# Tuning the mean nearest-neighbour distance of W4Te3Se5 (P3m1) by biaxial strain in the (0001) plane

The aim is to find the biaxial strain in the (0001) plane at which the mean nearest-neighbour distance of W4Te3Se5 (P3m1) reaches 2.5898 Å, within 0.0010 Å. Calculations with r2SCAN+D3(BJ) in VASP 6.6.1 answer this. Runs were possible only at the settings -1, 0, +1 and +2 %.

Run one is at 0 %, with a result of 2.5835 Å. The result so far is too low. It is known that stretching a crystal usually moves its atoms apart. The next run therefore uses +2 %. It gives 2.5966 Å.

A linear estimate from the last two points puts the target near +1.0 %. We run at +1 %, the closest setting available. The result is 2.5897 Å. The tolerance is met, and the search stops after three runs.